### Going through hafnium vacancies in crystals that contain nitrogen to match a defect formation energy

Let's search 13 hafnium vacancies in crystals that contain nitrogen for one whose defect formation energy comes to 3.92 eV, within 0.10 eV, calculating one candidate at a time with PBEsol in the unnamed code. We can write down the maximum shift of a host atom for each candidate, since earlier calculations already give it:

```
candidate   crystal structure                                              defect  max. shift of a host atom (Å)
Hf3CN2                   Immm          Hf vacancy (site 1 of 2), cell of 29 atoms                          0.116
Zr2Hf3N5                 R-3m          Hf vacancy (site 1 of 2), cell of 39 atoms                          0.103
HfTi4N5                  R-3m                        Hf vacancy, cell of 39 atoms                          0.079
HfMoCN                   P3m1                        Hf vacancy, cell of 35 atoms                          0.097
ScHf6N8                 Fm-3m                        Hf vacancy, cell of 29 atoms                          0.141
HfMoN2                  P-6m2                        Hf vacancy, cell of 35 atoms                          0.071
HfTi2CN2                 Imm2                        Hf vacancy, cell of 29 atoms                          0.135
ZrHfN                  Pmn2_1                        Hf vacancy, cell of 23 atoms                          0.116
Zr3HfCN3                 Pmmm                        Hf vacancy, cell of 31 atoms                          0.128
Hf8C3N5                  C2/m          Hf vacancy (site 2 of 4), cell of 31 atoms                          0.139
Hf5C2N3                  R-3m          Hf vacancy (next to 6 C), cell of 29 atoms                          0.099
Hf3Ti3C2N4                 Cm  Hf vacancy (next to 3 C and 3 N), cell of 35 atoms                          0.137
Zr4Hf4C3N5                 Cm          Hf vacancy (site 4 of 4), cell of 31 atoms                          0.138
```

So for hafnium vacancies in crystals that contain nitrogen, earlier results say the maximum shift of a host atom and the defect formation energy mostly rise together. A larger maximum shift of a host atom tends to mean a higher defect formation energy, and we pick on that basis.

1. Starting with the Hf vacancy in Hf5C2N3, we get a defect formation energy of 8.14 eV.
2. That is too high, so a crystal with a smaller maximum shift of a host atom comes next: the Hf vacancy in HfMoN2, with a maximum shift of a host atom of 0.071 Å. It gives 0.36 eV.
3. Taking a straight line through the last two results, the target lands at a maximum shift of a host atom near 0.084 Å, so we try the Hf vacancy in HfTi4N5, at 0.079 Å, and get 2.61 eV.
4. The result lies below the target. The next candidate therefore has a larger maximum shift of a host atom, namely the Hf vacancy in HfMoCN at 0.097 Å, and gives 3.05 eV.

Between 0.097 Å and 0.099 Å: that's the maximum shift of a host atom the wanted crystal should have, judging by the results and the rule we followed. Unfortunately, none of the untried candidates has a maximum shift of a host atom in that interval, so there's nothing left to pick. Of the four runs we made, the one that got nearest was for the Hf vacancy in HfMoCN, at 3.05 eV.